The question here is which shear strain between [100] and [001] sets the mean nearest-neighbour distance of SiGe9 (I-4m2) to 2.4289 Å, within 0.0005 Å, and we answer it with Tersoff calculations in LAMMPS. The available settings are 0, +0.75, +1.5 and +2.25 %, and no others.

The search begins at 0 %, where the result is 2.4356 Å. A first result above the target at the outermost setting leaves only one direction open. The search therefore turns to +0.75 % and finds 2.4322 Å.

A straight line through the two latest results crosses the target near +1.48 %. We therefore calculate at +1.5 %, the nearest setting, and get 2.4286 Å. With this value inside the tolerance, no further run is needed.

For reference, the table below collects every run from the preceding paragraphs in chronological order.

| strain (%) | mean nearest-neighbour distance (Å) |
|---|---|
| 0 | 2.4356 |
| 0.75 | 2.4322 |
| 1.5 | 2.4286 |